### Searching crystals that contain selenium for a chosen minimum direct gap

Using PBE+D3 in SIESTA 5.4.2, we will calculate the minimum direct gap of 15 crystals that contain selenium one by one until we find one at 0.423 eV, allowing a deviation of 0.030 eV. Before these calculations, the crystal structures had been relaxed with PBE+D3(BJ).

We already know the mean atomic mass of all candidates. It is listed below.

```
candidate,structure,mean atomic mass (u)
Ga2TeSe,P-3m1,86.5
GaSe,P6_3/mmc,74.3
Ga6In2Se5S3,P3m1,71.2
Ga2TeSe,R3m,86.5
Bi5SbTe8Se,Cm,151.1
Ga8Te3Se3S2,Pm,77.6
Ga5InSe4S2,Cm,70.3
GaInSe2,Cm,85.6
K4PbSeC,R3m,64.9
BiSbTe2Se,Pm,133.0
Sb2Se3,Pnma,96.1
InSe,P6_3/mmc,96.9
GaIn7TeSe7,P3m1,97.1
Ga4TeSe2S,R3m,74.6
Ga8Se7S,P3m1,71.4
```

Since earlier results for crystals that contain selenium show that a higher mean atomic mass mostly comes with a smaller minimum direct gap, the mean atomic mass gives us a hint about where to look.

We begin with GaSe. Its calculated minimum direct gap is 0.919 eV.

That is too high, so next is a crystal with a higher mean atomic mass: GaIn7TeSe7, at 97.1 u. It gives 0.184 eV.

Because the result is too low, we choose Ga4TeSe2S, whose mean atomic mass of 74.6 u is lower. Its result is 0.620 eV.

A straight line through the last two results puts the target at a mean atomic mass of about 84.8 u. Among the crystals left, GaInSe2 comes nearest (85.6 u), and it gives 0.537 eV.

Next, we draw a straight line through the last two results. It meets the target near a mean atomic mass of 100.7 u, so we take InSe, the closest remaining candidate at 96.9 u, and get 0.418 eV.

That value is close enough to the target of 0.423 eV, and this crystal is the one the search was after. It took five runs.